Adjustment of biaxial strain in the (001) plane toward a set mean nearest-neighbour distance for GeSn (Imm2)

This search sought the biaxial strain in the (001) plane giving GeSn (Imm2) a mean nearest-neighbour distance of 2.562 Å, within 0.001 Å. All runs used PET-OMAD-S with UPET. Runs were possible only at -0.5, 0, +0.5 and +1 %.

The first run, at 0 %, gave 2.557 Å.

It is known that stretching a crystal usually moves its atoms apart. Because the current value was too low, +1 % was chosen next. It gave 2.566 Å.

A straight line through the last two runs reached the target at about +0.56 %. The nearest available setting, +0.5 %, gave 2.562 Å.

This was close enough to 2.562 Å to end the search. In total it took three runs.